**Crystals that contain selenium: selection by formation energy**

This section searches 11 crystals that contain selenium for a crystal with a formation energy of −0.2802 eV/atom, allowing a deviation of 0.0200 eV/atom. Calculations with SevenNet-0+D3(BJ) in SevenNet are carried out for one candidate after another. Values of the mean nearest-neighbour distance for the candidates are known from earlier calculations and are collected below.

| candidate | structure | mean nearest-neighbour distance (Å) |
|---|---|---|
| Bi4Sb4Te5SeS6 | Pm | 2.8137 |
| Ga3Tl3TeSe5 | Cm | 2.5291 |
| GaInSeS | R3m | 2.5049 |
| Mg3ZnCd2Se6 | P1 | 2.5376 |
| Sb4Se5S | Pmn2_1 | 2.6858 |
| MoTeSe | P-6m2 | 2.6289 |
| Mo2Se3S | C2/m | 2.4703 |
| Bi3SbTe4Se2 | Cm | 2.9859 |
| Ga2In2SeS3 | Cm | 2.4017 |
| ZnIn2Se2S2 | Cmm2 | 2.4275 |
| Bi3SbSe6 | R3m | 2.8838 |

In earlier results for crystals that contain selenium, those with a larger mean nearest-neighbour distance mostly had a higher formation energy. The search relies on this trend when choosing candidates.

The first candidate is Bi3SbSe6, whose formation energy comes out as −0.3940 eV/atom. The result lies below the target, so the search turns to Bi3SbTe4Se2, whose mean nearest-neighbour distance of 2.9859 Å is larger. Its calculated value is −0.2785 eV/atom. Since this result is within the tolerance of the target value, the search among the candidates is complete.